Locating a target mean nearest-neighbour distance for Cd4Te3Se (P-43m) by scanning the biaxial strain in the (111) plane

We determine the biaxial strain in the (111) plane at which the mean nearest-neighbour distance of Cd4Te3Se (P-43m) reaches 2.700 Å within 0.003 Å, using LDA calculations in VASP. The accessible settings are limited to -3, -1.5, 0, +1.5 and +3 %.

Starting from 0 %, the result is 2.691 Å. Because stretching a crystal usually moves its atoms apart, a result that is too low points to +3 % as the next setting. This run gives 2.712 Å. Linear estimation from the last two points suggests about +1.3 %, so +1.5 % is run next, yielding 2.702 Å. Agreement with the target of 2.700 Å is within the tolerance, which concludes the search after three runs.